To find which of 12 point defects in crystals that contain oxygen reaches a change in volume per atom of −2.35 % within 0.20 %, the candidates are calculated one by one with PBEsol in VASP.

Listed in the following table is the distance to the site's neighbours of each candidate, as obtained in earlier calculations.

```json
[
  {"candidate": "Al2GaInO6", "crystal structure": "R3", "defect": "Cd-doped, cell of 40 atoms", "mean distance to neighbours (Å)": 2.233},
  {"candidate": "MgZnO2", "crystal structure": "R-3m", "defect": "In-doped, cell of 28 atoms", "mean distance to neighbours (Å)": 2.216},
  {"candidate": "Mg3Zn4O7", "crystal structure": "Cm", "defect": "7.14% N", "mean distance to neighbours (Å)": 1.979},
  {"candidate": "SrSnO3", "crystal structure": "R-3", "defect": "V-doped, cell of 30 atoms", "mean distance to neighbours (Å)": 1.973},
  {"candidate": "CaCuO2", "crystal structure": "P4/mmm", "defect": "Sb-doped, cell of 32 atoms", "mean distance to neighbours (Å)": 2.494},
  {"candidate": "Mg5ZnO6", "crystal structure": "C2/m", "defect": "Al-doped, cell of 24 atoms", "mean distance to neighbours (Å)": 1.999},
  {"candidate": "LiNbO3", "crystal structure": "R-3", "defect": "Hf-doped, cell of 40 atoms", "mean distance to neighbours (Å)": 2.071},
  {"candidate": "Ba2TaFeO6", "crystal structure": "P4/mmm", "defect": "8.33% N", "mean distance to neighbours (Å)": 1.907},
  {"candidate": "NbAlO4", "crystal structure": "C2/m", "defect": "Hf-doped, cell of 36 atoms", "mean distance to neighbours (Å)": 2.063},
  {"candidate": "Mg2HfSiO6", "crystal structure": "R3", "defect": "Sb-doped, cell of 40 atoms", "mean distance to neighbours (Å)": 2.133},
  {"candidate": "ZrTiO4", "crystal structure": "C2/m", "defect": "N-doped, cell of 36 atoms", "mean distance to neighbours (Å)": 2.032},
  {"candidate": "TiNbPb2O6", "crystal structure": "P4/mmm", "defect": "16.7% N", "mean distance to neighbours (Å)": 2.068}
]
```

The choice of the next candidate draws on earlier results for point defects in crystals that contain oxygen: there, a larger distance to the site's neighbours mostly accompanies a larger change in volume per atom.

First, Mg3Zn4O7 with 7.14% N is calculated, giving a change in volume per atom of 0.49 %.

To bring the value down, the next candidate is Ba2TaFeO6 with 8.33% N, whose distance to the site's neighbours is smaller at 1.907 Å. The result is −2.17 %.

The tolerance is satisfied, which identifies this crystal as the one the search was looking for.